## Finding the strain along [100] under uniaxial stress at which PtRu11 (Pmm2) reaches a target density

This search varies the strain along [100] under uniaxial stress for PtRu11 (Pmm2) until its density comes within 0.01 g/cm³ of 13.27 g/cm³. Each run uses r2SCAN in the unnamed code. Runs are possible only at -0.75, 0, +0.75 and +1.5 %.

At +1.5 %, the first result is 13.17 g/cm³. The value so far is too low. Since stretching a crystal usually lowers its density, the next run uses 0 %. It gives 13.26 g/cm³. The result is close enough to the target of 13.27 g/cm³. The search stops here.